PET-MAD-S 1.6 calculations in UPET 0.3.1 are run on 10 crystals that contain germanium, one at a time, until one shows a Young's modulus of 207 GPa within 10 GPa.

From earlier calculations, the candidates have the following volumes per atom:

| candidate | structure | volume per atom (Å³) |
|---|---|---|
| TaIrGe | half-Heusler | 18.0 |
| HfSiGe2O8 | Immm | 9.8 |
| Ge5Pb | P2_1 | 23.4 |
| Si2Ge3Sn | Cmc2_1 | 23.5 |
| WMoSi2Ge2 | C2/m | 14.1 |
| ZnGeN2 | R-3m | 9.5 |
| GeSn2Sb | Cm | 26.0 |
| WMoSi3Ge | Amm2 | 13.7 |
| Hf2ZnGeP4 | I-4 | 22.8 |
| ZnGeO3 | R-3 | 9.9 |

Earlier calculations on crystals that contain germanium show volumes per atom and Young's moduli mostly moving in opposite directions: a larger volume per atom tends to come with a lower Young's modulus. The search relies on this. The first candidate is GeSn2Sb, with a Young's modulus of 54 GPa. The value is too low. Moving to a smaller volume per atom, we take Hf2ZnGeP4, whose volume per atom is 22.8 Å³, and obtain 34 GPa. Contrary to what its volume per atom suggests, the value for Hf2ZnGeP4 moved away from the target. Factors other than the volume per atom matter, and the search goes on. To raise the value, the next choice has a smaller volume per atom: WMoSi3Ge, with 13.7 Å³, giving 379 GPa. By a linear estimate, the target corresponds to a volume per atom of about 18.2 Å³. The next candidate is TaIrGe, nearest at 18.0 Å³, which gives 208 GPa. The result meets the target, so this crystal ends the search.